Search over pressure for a target density of Ca2N (R-3m)

The task was to determine at which pressure Ca2N (R-3m) has a density of 2.37 g/cm³ to within 0.01 g/cm³. I answered it with PBE runs in SIESTA 5.4.2. My runs are restricted to a fixed set of settings, namely 0, 1, 2 and 3 GPa.

I started at 0 GPa and obtained 2.20 g/cm³.

At this point the result is too low. I know that pressure raises the density, so the next setting to try is 1 GPa. It gave 2.26 g/cm³.

A straight line through the last two runs reaches the target at about 2.8 GPa. The nearest available setting is 3 GPa, which gave 2.37 g/cm³.

The result lies within the tolerance of the target, so no further runs are needed.